## WMoS4 (single layer): the biaxial strain in its plane needed for a wanted minimum direct gap

Using r2SCAN in VASP, I look for the biaxial strain in its plane at which WMoS4 (single layer) reaches a minimum direct gap of 1.927 eV, within 0.010 eV. I used structures that had already been relaxed with PBE. Runs are available at -1, -0.5, 0, +0.5 and +1 % and at no other settings.

Run one, at +0.5 %: 1.778 eV. This is too low. A single run does not tell me the direction, so I add a run at +1 % and get 1.723 eV.

A straight line through the last two runs reaches the target at about -0.85 %. The nearest available setting is -1 %, which gives 1.930 eV. This result lies within the tolerance of the target, and I stop after three runs.

I summarise all of these runs in the following table, in the order made.

```
strain (%)  minimum direct gap (eV)
0.5                           1.778
1                             1.723
-1                            1.930
```